The problem is to find the share of Te replaced by Se at which the volume per atom of SnTe (rock salt) reaches 32.1 Å³, within 0.2 Å³. Calculations with PET-MAD-S 1.6 in UPET 0.3.1 are used to answer it. Calculations are available only at the following settings: 0, 25, 50, 75 and 100 %.

The calculation at 75 %, our starting point, gives 28.8 Å³.

The value falls short of the target, but one run does not tell us which way to proceed. We therefore try 100 %, which gives 27.4 Å³.

Drawing a straight line through the two most recent points, we expect the target at roughly 16 %. The closest setting we can use is 25 %. It gives 31.4 Å³.

The change was in the right sense but too small. The next run is therefore made further on, at 0 %, and gives 32.6 Å³.

No available setting meets the target of 32.1 Å³. It lies between the results for the neighbouring settings 0 % and 25 %, but both fall outside the tolerance. The nearest result is that for 0 %, namely 32.6 Å³, and linear interpolation places the target at about 10 %.